**Identification of a crystal with a prescribed degree of spin polarisation near the Fermi level among crystals of space group F-43m**

Which of 11 crystals of space group F-43m has a degree of spin polarisation near the Fermi level of 57.4 %, to within 2.0 %, is determined by calculating one candidate after another with r2SCAN in VASP. Prior to these calculations, all structures had been relaxed with PBEsol.

The table below summarizes the mean atomic mass of each candidate, which does not need to be calculated.

| candidate | mean atomic mass (u) |
|---|---|
| MnGaNiPt | 94.61 |
| Mn2CoGe | 60.36 |
| AlCo4W | 74.43 |
| KLaRuSnO6 | 49.38 |
| MnCoNi2 | 57.81 |
| FePd2Pt | 115.94 |
| TaCoNiRu | 99.91 |
| FeCoNi2 | 58.04 |
| TiCo4W | 77.91 |
| MnInFeCo | 71.13 |
| TaNbMn4 | 82.27 |

The choice of the next candidate was guided by earlier results for crystals of space group F-43m, according to which the degree of spin polarisation near the Fermi level mostly falls as the mean atomic mass rises.

The first candidate is TaCoNiRu, for which a degree of spin polarisation near the Fermi level of 52.0 % is obtained.

This result is too low, so a crystal with a lower mean atomic mass is taken next: MnGaNiPt, with a mean atomic mass of 94.61 u. It gives 42.5 %.

The result for MnGaNiPt moved away from the target, contrary to the rule of thumb, so the mean atomic mass alone does not determine the outcome. The search is continued. A crystal with a lower mean atomic mass is required because the result lies below the target. TaNbMn4, with a mean atomic mass of 82.27 u, is calculated next and gives 30.1 %.

The rule of thumb is not followed by TaNbMn4, whose result moved away from the target. Factors other than the mean atomic mass therefore play a role, and the search is continued. Since the value is too low, the search moves to a lower mean atomic mass. For Mn2CoGe, with 60.36 u, 56.9 % is obtained.

This is within the tolerance of the target, 57.4 %, and this crystal is therefore identified as the one sought. The search ended after four runs.